A crystal with a chosen electron affinity from among films with (110) faces

We seek, among 12 films with (110) faces, a crystal with an electron affinity of 2.1 eV to within 0.1 eV. Each candidate is calculated in turn with PBEsol, using Quantum ESPRESSO.

Earlier calculations provide the band gap for every candidate, as collected below.

| candidate | crystal structure | film | band gap (eV) |
|---|---|---|---|
| MgF2(110) | – | 10 Å, F at the surface | 5.886 |
| Cs2TiBr2Cl4(110) | Imm2 | 6.0 Å | 1.937 |
| Ba2CaMoO6(110) | Fm-3m | 11.8 Å | 2.077 |
| LiF(110) | rock salt | 15.6 Å | 6.177 |
| Cd2SeS(110) | P4/mmm | 5.5 Å | 0.631 |
| ZrHfO4(110) | I4_1/a | 5.4 Å | 2.898 |
| MgZnO2(110) | P4/mmm | 10.6 Å | 1.306 |
| Na2Se(110) | antifluorite | 19.4 Å | 1.915 |
| RbBr(110) | CsCl type | 14.4 Å | 3.704 |
| NaCl(110) | rock salt | 7.9 Å | 4.366 |
| Na3Li3I2Cl4(110) | P2/m | 6.9 Å | 4.065 |
| AlN(110) | zinc blende | 7.7 Å | 2.331 |

Earlier results for films with (110) faces show that those with a larger band gap mostly have a smaller electron affinity. This guides the choice among the candidates.

Taking Cd2SeS(110) as the first candidate, we obtain an electron affinity of 4.7 eV.

As the last result is too high, we move to NaCl(110), whose band gap is larger at 4.366 eV, and obtain 1.9 eV.

On a linear estimate from the last two results, the target corresponds to a band gap of roughly 4.099 eV. The closest remaining candidate is Na3Li3I2Cl4(110), at 4.065 eV, which yields 2.1 eV.

With this value inside the tolerance, the crystal in question has been found.